## TiMo3Ge8 (Pm): setting the formation energy by share of Mo replaced by W

This section looks for the share of Mo replaced by W that brings the formation energy of TiMo3Ge8 (Pm) to -0.129 eV/atom within 0.007 eV/atom. Each run is a PET-MAD-S 1.6 calculation in UPET. The available settings are 0, 33.3, 66.7 and 100 %. Nothing in between can be computed.

The first run, at 100 %, gives -0.037 eV/atom. The first run, at the outermost setting, gave a value that is too high. With that, the search can only move in one direction. Next comes 33.3 %, with a result of -0.132 eV/atom. This value is close enough to the target, and we stop after two runs.